**Setting the mean nearest-neighbour distance of MgZnTe2 (P3m1) by biaxial strain in the (0001) plane**

The aim is to find the biaxial strain in the (0001) plane at which MgZnTe2 (P3m1) has a mean nearest-neighbour distance of 2.6646 Å to within 0.0010 Å, using PBEsol in VASP. The settings open to us are limited to -1.6, -0.8, 0, +0.8 and +1.6 %.

Starting at 0 %, we obtain 2.6718 Å. The current value is too high. As stretching a crystal usually moves its atoms apart, -0.8 % is the sensible next step, and it gives 2.6647 Å. That is within the tolerance of the target, so the search stops here.